Which biaxial strain in the (100) plane brings the volume per atom of BaHfFe2Si2 (P4mm) to 20.711 Å³, within 0.050 Å³? PBE calculations in VASP give the answer. The only available settings are -1.6, -0.8, 0, +0.8 and +1.6 %.

The first run, at 0 %, gives 20.447 Å³. Because stretching a crystal usually gives it more volume, a value that is too low points to +1.6 % as the next setting. It gives 20.960 Å³. Drawing a straight line through the last two results puts the target near +0.82 %. The closest available setting is +0.8 %, which gives 20.700 Å³. This is within tolerance of the target, so the search ends.